## Screening crystals of space group R3 for a given formation energy

Which of 12 crystals of space group R3 has a formation energy of -2.11 eV/atom, within 0.08 eV/atom? Candidates are calculated one at a time with PBEsol in SIESTA 5.4.2. Values of the mean nearest-neighbour distance from earlier calculations are available for the candidates and are summarised below.

```
candidate   mean nearest-neighbour distance (Å)
AlGa2InSe6                               2.5649
ZrMn2SnO6                                2.0633
TiFe3O6                                  1.9202
MnFeBiSbO6                               2.0111
Hf2InCuO6                                2.0393
Al4NiPt3                                 2.5124
Co3PdSi4                                 2.3365
ZnCuPb2O6                                2.0601
ScAlGaInO6                               1.9560
InNi2BiO6                                1.9949
Mg2CdO3                                  2.0103
Ni4P3S5                                  2.1995
```

Earlier results for crystals of space group R3 show that those with a larger mean nearest-neighbour distance mostly have a higher formation energy. This was used to guide the choice. For the first candidate, Hf2InCuO6, the result is -2.61 eV/atom. The value is below the target, and Ni4P3S5, with a larger mean nearest-neighbour distance of 2.1995 Å, is tried next. It gives -0.54 eV/atom. A straight line through the last two results puts the target at a mean nearest-neighbour distance of about 2.0780 Å. Of the crystals left, ZrMn2SnO6 comes nearest, at 2.0633 Å, and gives -2.08 eV/atom. The search ends here, as this crystal fits the target. In total, three runs were made.